**Screening films with (100) faces for a target work function**

Calculations with PBE in CP2K, one candidate at a time, look for a work function of 3.83 eV within 0.05 eV among 17 films with (100) faces.

Below are the mean nearest-neighbour distances of all candidates, as calculated earlier.

| candidate | crystal structure | film | mean nearest-neighbour distance (Å) |
|---|---|---|---|
| LiNiP(100) | – | 8 Å, Li at the surface | 2.32 |
| PdIrGe(100) | P4/nmm | 5.8 Å | 2.50 |
| ScTaAl2(100) | Pmn2_1 | 5.7 Å | 2.73 |
| PtMo(100) | Pmma | 4.5 Å | 2.63 |
| YGe(100) | Cmcm | 8.6 Å | 2.81 |
| TaNbN(100) | P4/nmm | 6.2 Å | 2.11 |
| Ti2Ge2BiSb(100) | – | 7 Å, Bi at the surface | 2.72 |
| CoPdSi2(100) | P2_1 | 9.2 Å | 2.38 |
| AlNiPtAs(100) | Pmn2_1 | 3.7 Å | 2.44 |
| AlNiCu(100) | Imm2 | 6.9 Å | 2.49 |
| CoNiSi2(100) | P2_1 | 8.9 Å | 2.28 |
| IrO2(100) | – | 11 Å, O at the surface | 1.97 |
| Nb2ReW3(100) | – | 10 Å, Re at the surface | 2.67 |
| Ti2NiPt(100) | – | 9 Å, Ni at the surface | 2.56 |
| TaV(100) | Cmmm | 4.8 Å | 2.58 |
| PdSi(100) | – | 11 Å, Si at the surface | 2.44 |
| Zr2TiNiSi4(100) | – | 8 Å, Ni at the surface | 2.47 |

Earlier results for films with (100) faces show that a larger mean nearest-neighbour distance mostly goes with a smaller work function. This guides the choice of candidates.

First candidate: Nb2ReW3(100), 4.17 eV. The value is above the target, so the next candidate has a larger mean nearest-neighbour distance. This is YGe(100) (2.81 Å), which gives 3.81 eV. Close enough to 3.83 eV, so this is the crystal sought.